## Searching crystals of space group P3m1 that contain selenium for a given elastic constant C11

We want to find, among 14 crystals of space group P3m1 that contain selenium, one with an elastic constant C11 of 78.0 GPa (within 1.0 GPa). Each candidate is calculated in turn using PBEsol in the unnamed plane-wave code. Here is the mean nearest-neighbour distance for each candidate, taken from earlier calculations:

```
candidate    mean nearest-neighbour distance (Å)
Zn5CdTe5Se                                  2.60
Zn2TeSe                                     2.49
CdSn2Se2S                                   2.85
Cd4Te2SeS                                   2.65
Cu6TeSeS4                                   2.24
Hg4SeS3                                     2.56
MgCdHgSe3                                   2.61
Pb2SeS                                      2.91
Zn2BeSe2S                                   2.30
Zn4Te2SeS                                   2.46
BeCdHgSe3                                   2.42
MgCd5Te3Se3                                 2.68
Hg4Te2SeS                                   2.67
BeCd5Te4Se2                                 2.64
```

To choose the next candidate, it helps that for crystals of space group P3m1 that contain selenium a larger mean nearest-neighbour distance has mostly gone with a lower elastic constant C11 in earlier results. Starting with MgCd5Te3Se3, the calculated elastic constant C11 is 64.7 GPa. That falls short, so the next candidate is Zn2TeSe, with a smaller mean nearest-neighbour distance of 2.49 Å. Its result is 91.2 GPa. The value is above the target. A crystal with a larger mean nearest-neighbour distance is needed, so I took BeCd5Te4Se2 (mean nearest-neighbour distance of 2.64 Å), and it gives 64.5 GPa. Fitting a straight line to the last two results suggests a mean nearest-neighbour distance of about 2.56 Å. Among the remaining candidates, Hg4SeS3 (2.56 Å) is nearest, and it gives 78.6 GPa. That is within tolerance, so this crystal is the answer to the search.